### Looking for a target minimum direct gap among crystals that contain silicon

The goal: among 11 crystals that contain silicon, find a minimum direct gap of 3.109 eV. Within 0.100 eV is fine. The minimum direct gap comes from PBEsol+D3, run in GPAW 26.7.0, candidate by candidate. Before these runs, the structures had already been relaxed, using r2SCAN.

What we know going in is the mean atomic mass of every candidate:

```
candidate     structure  mean atomic mass (u)
SiGeO4             Cmmm                 27.45
Al2SiO5            Pnnm                 20.26
Li2SiO3          Cmc2_1                 14.99
SiC              P6_3mc                 20.05
MgCdSiGeO6           R3                 33.34
Al2SiO5            Cmcm                 20.26
Mg3Si2GeP6           C2                 32.30
Mg3ZnSi2O8         R-3m                 23.03
SiC         zinc blende                 20.05
SiO2             C222_1                 20.03
KAlSiO4            P31c                 22.59
```

Earlier results for crystals that contain silicon show a pattern. Those with a higher mean atomic mass mostly have a smaller minimum direct gap. We use that to pick the next candidate.

Start with Al2SiO5 (Pnnm). It comes out at 4.992 eV. Above target. Next is SiGeO4, whose mean atomic mass is higher, at 27.45 u. We get 3.157 eV. That is within the tolerance of the target. So we have found it, after two runs.